Share of In replaced by Al needed for a chosen lattice parameter b in In3AsP2 (Cm)

We look for the share of In replaced by Al at which In3AsP2 (Cm) has a lattice parameter b of 4.19 Å. A deviation of up to 0.01 Å is accepted. Each run is a PBEsol calculation with GPAW 26.7.0. Only the settings 0, 33.3, 50, 83.3 and 100 % are available for runs.

At 33.3 %, the first calculation gives 4.09 Å. Too low so far. We do not yet know which way to move, so we test 0 %. This gives 4.19 Å. The result falls within the tolerance. The search is done, with two runs in total.